Among 14 crystals that contain selenium, I searched for one with a minimum direct gap within 0.1 eV of 1.4 eV, calculating the candidates one at a time with HSE06 in VASP. The crystal structures come from an earlier relaxation with r2SCAN. The mean atomic mass of each candidate is already known and is listed below.

<table>
<tr><th>candidate</th><th>mean atomic mass (u)</th></tr>
<tr><td>Cu2HgSiTe3Se (Cm)</td><td>102.2</td></tr>
<tr><td>Zn3SeS2 (Imm2)</td><td>56.5</td></tr>
<tr><td>ZnCd3SeS3 (Pm)</td><td>72.2</td></tr>
<tr><td>Zn8Te7Se (Pmm2)</td><td>93.5</td></tr>
<tr><td>MgZn5Se2S4 (P3m1)</td><td>53.1</td></tr>
<tr><td>Ge6Te2Se3S (C2/m)</td><td>80.0</td></tr>
<tr><td>BeSe (NiAs type)</td><td>44.0</td></tr>
<tr><td>Cu2B2SeS3 (C2)</td><td>40.5</td></tr>
<tr><td>Pb3SeS2 (P-3m1)</td><td>127.4</td></tr>
<tr><td>ZnCd2Se3 (Cc)</td><td>87.9</td></tr>
<tr><td>Bi4TeSeO4 (Cmmm)</td><td>110.6</td></tr>
<tr><td>SnSe2 (C222_1)</td><td>92.2</td></tr>
<tr><td>Zn2BeSeS2 (P3m1)</td><td>47.1</td></tr>
<tr><td>Ge5Te3Se2 (R-3m)</td><td>90.4</td></tr>
</table>

For crystals that contain selenium, earlier results indicate that a higher mean atomic mass mostly goes with a smaller value of minimum direct gap, and I chose the candidates with this in mind.

My first calculation was for Zn8Te7Se. The result is 1.9 eV. Since the result is too high, the next candidate has a higher mean atomic mass. I chose Bi4TeSeO4 (110.6 u), which gives 1.6 eV. The linear estimate from the last two results is a mean atomic mass of about 122.0 u. Among the remaining crystals, Pb3SeS2 with 127.4 u is nearest, and its result is 0.9 eV. I made three runs in total and did not find the crystal I was looking for. By the rule behind the search and the values obtained, its mean atomic mass should lie between 110.6 u and 127.4 u. None of the candidates left untried falls in that window. The nearest value came from Bi4TeSeO4, with 1.6 eV.